For 12 crystals that contain oxygen I look for a minimum direct gap of 3.9 eV, allowing 0.2 eV. The minimum direct gap is calculated in Quantum ESPRESSO with r2SCAN, one candidate after another. The structures used here had been relaxed beforehand with PBE+D3(BJ), not with the method of the calculations themselves.

Known beforehand is the mean atomic mass of each candidate. It is listed here.

| candidate | structure | mean atomic mass (u) |
|---|---|---|
| LiHO | P4/nmm | 8 |
| H2O | C222_1 | 6 |
| ZnO | P4_2/mnm | 41 |
| PtO2 | P6_3mc | 76 |
| HgO | P3_221 | 108 |
| LiHO | R3m | 8 |
| CrO3 | Ama2 | 25 |
| PtO2 | CdI2 type | 76 |
| HgO | Pnma | 108 |
| MgTiO3 | P4mm | 24 |
| ZnO | wurtzite | 41 |
| HgO | Imm2 | 108 |

Earlier results for crystals that contain oxygen show that those with a higher mean atomic mass mostly have a smaller minimum direct gap, and I use this to guide the choice.

H2O comes first and gives 6.0 eV. To bring the value down I take ZnO (P4_2/mnm), whose mean atomic mass of 41 u is higher. It yields 1.2 eV. From the last two results, a straight line points to a mean atomic mass of about 21 u. I take MgTiO3, whose mean atomic mass of 24 u is the closest remaining, and get 3.8 eV. This crystal meets the target of 3.9 eV, so the search ends here.